**Li2ZrWO6 (R3): biaxial strain in the (0001) plane required for a given density**

We look for the biaxial strain in the (0001) plane at which Li2ZrWO6 (R3) has a density of 5.82 g/cm³, within 0.02 g/cm³. The runs use SevenNet-0+D3(BJ) in SevenNet 0.13.0. Runs can be carried out at -4.5, -3, -1.5 and 0 % and at no other setting.

A first calculation at -1.5 % returns 5.93 g/cm³.

With the value too high, the next setting is chosen on the side indicated by physics: stretching a crystal usually lowers its density. This gives 0 %, with the result 5.83 g/cm³.

The result lies within the tolerance, and the search stops here, after two runs.